Our task is to find a crystal. It should have a density of 2.36 g/cm³, within 0.20 g/cm³. The candidates are 12 crystals that contain silicon, and we calculate them one by one with PBE+D3(BJ) in VASP. We already know the mean atomic mass of each candidate. They are shown in the table below.

| candidate | structure | mean atomic mass (u) |
|---|---|---|
| SiO2 | R32 | 20.03 |
| YSi2 | P6/mmm | 48.36 |
| HfSiO4 | I4_1/amd | 45.10 |
| FeSi | P2_13 | 41.97 |
| CoSi2 | fluorite | 38.37 |
| Mo3Si | Pm-3n | 78.98 |
| SiO2 | P4_12_12 | 20.03 |
| MoSi2 | I4/mmm | 50.71 |
| RbSi2 | P4/mmm | 47.21 |
| MoSi2 | P6_222 | 50.71 |
| CoSi | P2_13 | 43.51 |
| SiC | P6_3mc | 20.05 |

Here is a useful pattern from earlier results. Among crystals that contain silicon, the density is mostly higher when the mean atomic mass is higher. This guides the search. First we calculate HfSiO4. The result is 6.93 g/cm³. The value lies above the target. The next candidate should have a lower mean atomic mass. SiO2 (P4_12_12) has 20.03 u, and it gives 2.42 g/cm³. Here we have found the crystal we were looking for. No more candidates need checking.